## Dependence of the effective hole mass of SiC (R3m) on biaxial strain in the (0001) plane

Calculations with PBEsol, carried out in Quantum ESPRESSO, are used to find the biaxial strain in the (0001) plane that brings the effective hole mass of SiC (R3m) to 0.715 mₑ, within 0.005 mₑ. Calculations are available only at the following settings: -1.5, -0.75, 0, +0.75 and +1.5 %.

A first calculation at 0 % returns 0.615 mₑ. Since one run cannot show the direction, a second is made at +0.75 % after this low value. It returns 0.611 mₑ. Since the result moved the wrong way, -1.5 %, on the opposite side, is tried next and gives 0.718 mₑ. The search is complete after three runs, since the result lies within the tolerance.